In this search, the setting that changes is the biaxial strain in the (0001) plane, and the goal is a volume per atom of 25.455 Å³ for NaSn2As2 (R-3m), within 0.020 Å³. All runs use PBEsol in VASP 6.6.1. Only the following settings can be computed: -0.5, 0, +0.5 and +1 %.

The first run, at -0.5 %, gives 25.295 Å³. The value so far is too low. Since stretching a crystal usually gives it more volume, the next setting to try is 0 %, on the side this points to. It gives 25.463 Å³. That result lies within the tolerance, and the search ends here, after two runs. Interpolated between the runs, the point of exactly 25.455 Å³ lies near -0.024 %.